For LaAl2BiO6 (R32), we look for the biaxial strain in the (0001) plane that gives a density of 7.94 g/cm³ within 0.03 g/cm³. Each run is a calculation with PBE in VASP. The setup permits calculations at -4.5, -3, -1.5 and 0 %, and no other values can be chosen.

We begin at -1.5 % and obtain 7.61 g/cm³.

Because the current value is too low and stretching a crystal usually lowers its density, the setting is moved accordingly. The run at -4.5 % gives 7.96 g/cm³.

This result lies within the tolerance of the target, and the search ends here.

By interpolation, the setting giving exactly 7.94 g/cm³ is about -4.33 %.